Searching crystals that contain zirconium for a target volume per atom

I looked for a crystal among 15 crystals that contain zirconium with a volume per atom of 15.590 Å³, give or take 0.400 Å³. Each candidate was calculated in turn with PET-OMat-S in UPET.

For each candidate the mean atomic mass is already known and given here.

| candidate | mean atomic mass (u) |
|---|---|
| ZrHfN2 (P4/nmm) | 74.43 |
| Zr6AlSiC4 (P-6m2) | 54.20 |
| ZrHf2TiO8 (P1) | 52.01 |
| SrZrO3 (P4mm) | 45.37 |
| Zr4BS2N (P-3m1) | 56.73 |
| Zr2HfTi5N4 (Amm2) | 54.69 |
| ZrNb2MoN4 (P3m1) | 53.63 |
| Sc5ZrGaTe2 (Amm2) | 71.21 |
| ZrTi6CrC4 (P-6m2) | 39.87 |
| Zr4NiPd3Sn4 (P-43m) | 101.47 |
| ZrNbSi2 (Pmc2_1) | 60.08 |
| ZrMoN2 (P-3m1) | 53.80 |
| ZrSi6C7 (I-4m2) | 24.56 |
| ZrCo6Si5Ge (P6mm) | 50.61 |
| Zr2TlC (P6_3/mmc) | 99.71 |

For crystals that contain zirconium, earlier results point to a pattern: a higher mean atomic mass usually comes with a larger volume per atom. That is what I went by here.

I began with ZrTi6CrC4 and got 12.988 Å³.

Below the target, so I went to a higher mean atomic mass. Zr6AlSiC4 (54.20 u) gives 15.626 Å³.

That is close enough to 15.590 Å³, so the search ends with this crystal.